Among 12 point defects in crystals that contain selenium, one is sought whose change in volume per atom equals 0.88 % within 0.20 %. Each candidate is calculated in turn with r2SCAN+rVV10 in VASP.

From earlier calculations, the distance to the site's neighbours is known for every candidate. The values are shown below.

| candidate | crystal structure | defect | mean distance to neighbours (Å) |
|---|---|---|---|
| ReMoSeS3 | Pm | 16.7% Cl | 2.72 |
| W4TeSe3S4 | Pm | 12.5% Cr | 2.40 |
| Mo4Te7Se | P3m1 | As-doped, cell of 36 atoms | 2.52 |
| Ge2SeS | Pm | 12.5% As | 2.51 |
| HfSe2 | CdI2 type | Br-doped, −0.5% biaxial strain in the (0001) plane, cell of 27 atoms | 2.80 |
| GeSnTeSe | Pmn2_1 | 12.5% Bi, −3% biaxial strain in the (010) plane | 2.93 |
| SnSb4Se7 | P-3m1 | Bi-doped, cell of 48 atoms | 2.95 |
| PtTeSe | P3m1 | Br-doped, cell of 27 atoms | 2.76 |
| PtSeS | P3m1 | 8.33% N | 2.19 |
| Bi2SeO5 | Aem2 | Hf-doped, cell of 32 atoms | 2.06 |
| PdSe | NiAs type | Au-doped, cell of 36 atoms | 2.75 |
| Mo4Te5Se3 | Pm | S-doped, cell of 24 atoms | 2.44 |

Earlier results for point defects in crystals that contain selenium indicate that the distance to the site's neighbours and the change in volume per atom mostly rise together. Candidates with a larger distance to the site's neighbours are therefore expected to have a larger change in volume per atom.

1. Starting with As-doped Mo4Te7Se, the search obtains a change in volume per atom of −1.50 %.
2. The result lies below the target, so the search turns to Bi-doped SnSb4Se7, whose distance to the site's neighbours of 2.95 Å is larger. Its calculated value is 0.75 %.

That result is within the tolerance, so this is the crystal that was sought.